Locating the wanted band gap among crystals of space group P6_3/mmc

Goal: a band gap of 1.4 eV, within 0.1 eV, among 10 crystals of space group P6_3/mmc. One candidate per run, calculated with LDA in ABINIT. Geometries were relaxed with PBE in a preceding step. The mean atomic mass is available for all candidates beforehand:

| candidate | mean atomic mass (u) |
|---|---|
| LiBeAs | 30.3 |
| TaC | 96.5 |
| ScAgO2 | 46.2 |
| Sn2SN2 | 59.5 |
| Ge | 72.6 |
| Sn | 118.7 |
| NaBiO2 | 66.0 |
| GaAgO2 | 52.4 |
| AgBiO2 | 87.2 |
| RbMgCl3 | 43.2 |

For crystals of space group P6_3/mmc, the band gap is mostly smaller where the mean atomic mass is higher, according to earlier results. The next candidate is chosen on this basis. The first candidate is GaAgO2, with a band gap of 0.5 eV. Next, with a lower mean atomic mass: LiBeAs (30.3 u), giving 1.3 eV. The search stops here, since this crystal matches 1.4 eV.